# Screening crystals that contain indium by Young's modulus

The question now is which of 10 crystals that contain indium has a Young's modulus of 39.0 GPa, to within 2.0 GPa. I calculate the Young's modulus with PET-OMAD-S in UPET, one candidate at a time.

Here is the mean nearest-neighbour distance of each candidate, as found in earlier calculations.

```
candidate     structure  mean nearest-neighbour distance (Å)
In4SbAs2P         P-42m                               2.6233
GaInAsP            Pmm2                               2.4497
In6BiSb5          P-4m2                               2.8293
In7Au4Sn          P-43m                               2.8347
Y3Al2GaIn2N8         Cm                               2.1723
GaIn2AsP2            Cc                               2.4364
In3Au2Bi            R3m                               2.8480
GaIn4As5          I-4m2                               2.5896
AlGaIn5BP8           Pm                               2.3312
InCuTe2           P-4m2                               2.6274
```

For crystals that contain indium, I know from earlier results that the Young's modulus mostly falls as the mean nearest-neighbour distance rises. Where I need a lower Young's modulus, I pick a candidate whose mean nearest-neighbour distance is larger. I start with AlGaIn5BP8, whose Young's modulus comes out at 90.9 GPa. That is too high, so I turn to a crystal with a larger mean nearest-neighbour distance: In4SbAs2P, at 2.6233 Å. It gives 63.1 GPa. Since the value lies above the target, I choose a crystal with a larger mean nearest-neighbour distance. This is In6BiSb5 (2.8293 Å), which gives 55.3 GPa. Too high, then. I move to In3Au2Bi, whose mean nearest-neighbour distance is larger at 2.8480 Å, and get 32.4 GPa. The value falls short, so I look for a smaller mean nearest-neighbour distance and pick In7Au4Sn, at 2.8347 Å. Its result is 38.6 GPa. The result lies within the tolerance of the target, which makes this the crystal I wanted.